**Worked example: tuning the surface energy of TiAl (C2/m) through the thickness of a film with (001) faces**

Suppose we need TiAl (C2/m) with a surface energy of 2.7 J/m², within 0.1 J/m². Which thickness of a film with (001) faces achieves this? Calculations with PET-MAD-S 1.6 in UPET will tell. Calculations are available only at the following settings: 4.3, 8.6, 13 and 17.3 Å.

Starting at 8.6 Å, the calculation yields 2.4 J/m². One run cannot show whether to increase or decrease the setting, and the value is too low. At 13 Å we obtain 2.5 J/m².

Continuing in the same direction to 17.3 Å gives 2.7 J/m². That value lies close enough to the target of 2.7 J/m², and the search stops after three runs.

The table below lists every run described above, in the order in which it was made.

| thickness (Å) | surface energy (J/m²) |
|---|---|
| 8.6 | 2.4 |
| 13 | 2.5 |
| 17.3 | 2.7 |